The volume per atom of HfTiV2O8 (P2) as a function of pressure

For HfTiV2O8 (P2), we search for the pressure that gives a volume per atom of 11.53 Å³ within 0.02 Å³. The runs use PBEsol in SIESTA. Calculations are available only at 0, 1.5, 3 and 4.5 GPa.

The search begins at 0 GPa, with a result of 11.59 Å³.

So far the value is too high. The next setting is 3 GPa, chosen because pressure lowers the volume per atom. It gives 11.41 Å³.

A straight line through the last two points meets the target near 1.0 GPa. We take 1.5 GPa, the nearest setting, which gives 11.50 Å³.

Between the neighbouring settings 0 GPa and 1.5 GPa, the result passes through the target of 11.53 Å³. Neither setting is within the tolerance. The nearest result is 11.50 Å³ at 1.5 GPa. By linear interpolation, the target would be reached at about 1.0 GPa.

All runs described above are listed below in order.

<table>
<tr><th>pressure (GPa)</th><th>volume per atom (Å³)</th></tr>
<tr><td>0</td><td>11.59</td></tr>
<tr><td>3</td><td>11.41</td></tr>
<tr><td>1.5</td><td>11.50</td></tr>
</table>